I looked for the pressure that brings the lattice parameter a of ZrSiC2 (P3m1) to 3.2777 Å, within 0.0030 Å, using PBEsol in VASP. The calculations can only be done at 0, 3, 6 and 9 GPa. Any answer has to come from that set.

The first setting tried is 0 GPa, which gives 3.2983 Å. The current value is too high, and pressure usually shortens the lattice parameters. That makes 6 GPa the sensible next step. It gave 3.2572 Å. From the last two runs, a linear estimate gives about 3.0 GPa. The next run is at 3 GPa, the closest setting available, and it gives 3.2771 Å. This one is inside the tolerance, which ends the search.